Which strain along [001] under uniaxial stress gives Mn3Ge (Cu3Au type) a magnetocrystalline anisotropy energy of -0.0313 meV/atom, within 0.0060 meV/atom? To find out, we calculate the magnetocrystalline anisotropy energy with PBEsol in GPAW at several settings. The choice is restricted to -3, -1.5, 0, +1.5 and +3 %, since these are the only settings at which a run can be made.

The first run, at +3 %, gives -0.0529 meV/atom. An extreme setting was used first, and it produced a value below what we want. The search can only go one way from there. The next run, with +1.5 %, gives -0.0274 meV/atom. That is close enough to the target of -0.0313 meV/atom, so we stop. An exact value of -0.0313 meV/atom would lie, by interpolation, at about +1.73 %.